## Screening crystals that contain tin for a chosen minimum direct gap

Let us find, among 16 crystals that contain tin, one whose minimum direct gap is 2.426 eV within 0.100 eV. We calculate the candidates one by one with r2SCAN in VASP 6.6.1. All crystal structures were first relaxed with PBE, and the calculations were then done on those structures.

The candidates and their known mean atomic mass are as follows.

| candidate | mean atomic mass (u) |
|---|---|
| Ba2SrSn3O9 (P-3m1) | 57 |
| HfSn3O8 (Cmmm) | 55 |
| SnPbTeSe (P1) | 133 |
| Si8GeSn (R3m) | 42 |
| Rb2SnI3Br3 (Fmm2) | 101 |
| Si2Ge3SnN8 (Pm) | 36 |
| Cs2Sn2I3Br3 (Pmmm) | 112 |
| Sn3N4 (P6_3/m) | 59 |
| Cu2ZnSnS4 (I-4) | 55 |
| Sn2TeS (Pm) | 99 |
| BaZrSnPbO6 (F-43m) | 65 |
| BaSrCaMgSn2O8 (P3m1) | 47 |
| Ti2Ge3SnO9 (P4/mmm) | 38 |
| Cs2SnI6 (Fm-3m) | 127 |
| LiAlSn2P4 (I-4) | 49 |
| Mg2TiSnO6 (P4mm) | 31 |

This trend holds for crystals that contain tin in earlier results: a higher mean atomic mass mostly comes with a smaller minimum direct gap. It helps us decide which candidate to try.

We start with Sn2TeS, which gives 0.749 eV.

Since the result is too low, LiAlSn2P4 comes next. Its mean atomic mass of 49 u is lower. The calculation gives 1.497 eV.

Being below the target, the result points to a lower mean atomic mass. For Mg2TiSnO6 (mean atomic mass 31 u), the calculation gave 3.155 eV.

Drawing a straight line through the last two points, we expect the target near a mean atomic mass of 39 u. The closest candidate left is Ti2Ge3SnO9, at 38 u. Its result is 2.414 eV.

So this crystal is the one we were looking for.